## Searching crystals that contain bismuth for a given net spin moment per atom

Which of 8 crystals that contain bismuth has a net spin moment per atom of 1.71 μB, within 0.02 μB? We calculate the net spin moment per atom with AM05 in SIESTA, one candidate at a time.

For each candidate, the mean nearest-neighbour distance is already known from previous calculations. The table collects these values.

| candidate | mean nearest-neighbour distance (Å) |
|---|---|
| FeRuBi2O6 (C2/m) | 2.0304 |
| TiAlBi2O6 (Amm2) | 2.0051 |
| Fe2RuBiO6 (R3) | 1.9814 |
| Al2RuBiO6 (R3) | 1.9462 |
| MnBi (NiAs type) | 2.8205 |
| CaCoNiBi2 (I-4m2) | 2.7391 |
| Sc2RuBiO6 (R3) | 2.0645 |
| FeRuBi2O6 (R3) | 2.0797 |

Earlier calculations on crystals that contain bismuth reveal a trend: the crystals with a larger mean nearest-neighbour distance mostly show a larger net spin moment per atom as well. The search follows this trend.

We begin with CaCoNiBi2, which gives 0.19 μB.

We are below the target and move to MnBi, whose mean nearest-neighbour distance of 2.8205 Å is larger. This gives 1.70 μB.

Here the result agrees with the target of 1.71 μB, which identifies this crystal as the one sought.